### The band gap of Si (diamond) as a function of biaxial strain in the (111) plane: locating a target value

At what biaxial strain in the (111) plane does the band gap of Si (diamond) reach 0.255 eV, to within 0.010 eV? We answer this with PBEsol calculations in FLEUR MaX-R8.1. Structural relaxation was carried out earlier with PBE and not repeated for these calculations. Since calculations could be done at 0, +1.5, +3 and +4.5 % only, the question must be answered among these values.

A first calculation at 0 % yields 0.502 eV. The first run used a setting at the end of the available range, and its result was too high. Only settings on one side therefore remain, and the next to try is +1.5 %, which gives 0.418 eV. The linear estimate from the last two runs is about +4.4 %. The nearest setting we can use is +4.5 %, giving 0.248 eV. This is within the tolerance, so the search ends here.